There are 10 crystals that contain aluminium to choose from. The aim is an effective hole mass of 0.20 mₑ, within 0.02 mₑ. Candidates are calculated one after the other with PBEsol in VASP. For each candidate, earlier calculations provide the minimum direct gap. The table collects these values.

| candidate | minimum direct gap (eV) |
|---|---|
| AlGa2In3N6 (Amm2) | 1.2 |
| AlGaAg2S4 (I-42m) | 1.0 |
| Al3AsP2 (I-4m2) | 1.7 |
| NaAlS2 (I4_1/amd) | 2.5 |
| AlInS3 (R3c) | 1.7 |
| LuYAl2O6 (I-42m) | 3.7 |
| Al3B2As2P3 (R3m) | 0.5 |
| Al3GaSb4 (P-4m2) | 0.8 |
| AlGa2In3P6 (Cm) | 0.9 |
| Al2Ga3As2P3 (Imm2) | 1.4 |

Earlier results for crystals that contain aluminium show a pattern. Those with a larger minimum direct gap mostly have a larger effective hole mass. This guides our choice among them. The first crystal tried is AlInS3. The result is 0.65 mₑ. The value lies above the target. So the next candidate should have a smaller minimum direct gap. We take Al3GaSb4, whose minimum direct gap is 0.8 eV. The result is 0.14 mₑ. Drawing a straight line through the two latest results gives a minimum direct gap of about 0.9 eV. The nearest candidate left is AlGa2In3P6, with a minimum direct gap of 0.9 eV. Its result is 0.20 mₑ. The value meets the target of 0.20 mₑ. The search ends with this crystal.